Which thickness of a hydrogen-capped film with (110) faces brings the ionisation energy of C (diamond) to 3.14 eV, give or take 0.03 eV? The answer comes from PBEsol calculations in Quantum ESPRESSO 7.5. The geometries come from an earlier relaxation with PBE. Results are available for 3.8, 6.3, 8.8 and 11.4 Å, and nowhere in between.

The search opens with a run at 3.8 Å, which gives 3.88 eV. Starting from an end of the range produced a value that was too high, so all remaining candidates lie on one side. Next in line is 6.3 Å, with a result of 3.33 eV.

That step moved in the right direction without reaching the target. A run at 8.8 Å, further on, gives 3.14 eV. That result is close enough to 3.14 eV, and the search stops after three runs.